### Matching a wanted shear modulus within crystals that contain aluminium

Among 12 crystals that contain aluminium, we search for one whose shear modulus is 76.5 GPa within 3.0 GPa. The candidates are calculated one by one with MACE-MPA-0+D3(BJ), using MACE.

The table below gives the mean nearest-neighbour distance for each candidate, taken from earlier calculations.

```
candidate     structure  mean nearest-neighbour distance (Å)
ZnAl4As4Se          R3m                               2.4359
Zn2AlGa3O8         R-3m                               1.9601
AlGa4As5          I-4m2                               2.4535
CaAl2Ga2O7          P-1                               1.8214
AlIn3B2As4P2         C2                               2.3180
HfTiAl4O10         Amm2                               1.8672
AlGaCu2O4          R-3m                               1.8869
YAlN2              P3m1                               1.9898
Al2GaInO6         P-3m1                               1.9198
Al4SbAsP2           R3m                               2.4021
Al2GaInN4         P-4m2                               1.9371
Al2SbAs             R3m                               2.4990
```

In crystals that contain aluminium, as earlier results show, the shear modulus mostly decreases as the mean nearest-neighbour distance becomes larger. This served as our guide in the search.

The first candidate is Al2GaInN4, and its shear modulus comes out as 91.0 GPa. The result is above the target. We therefore pick Zn2AlGa3O8, whose mean nearest-neighbour distance is larger at 1.9601 Å, and obtain 78.2 GPa. This is within the tolerance of the target value, so this crystal is the one we wanted and no further candidates need to be checked.